The target is a minimum direct gap of 3.03 eV for SiC (P6_3mc), with a tolerance of 0.02 eV. The shear strain between [11-20] and [1-100] is varied, and each setting is calculated with PBE in VASP 6.6.1. Only the values 0, +2.25, +4.5 and +6.75 % can be sampled in the calculations.

The starting point is 0 %. It gives 3.34 eV. Run one used the outermost setting, and the value came out too high. The remaining settings are all on one side. The search moved to +2.25 %. This run gave 3.25 eV. A linear estimate from the last two runs puts the target near +7.8 %. The closest setting is +6.75 %. It gives 3.02 eV. The value is within the tolerance. No further runs are needed. The search took three runs.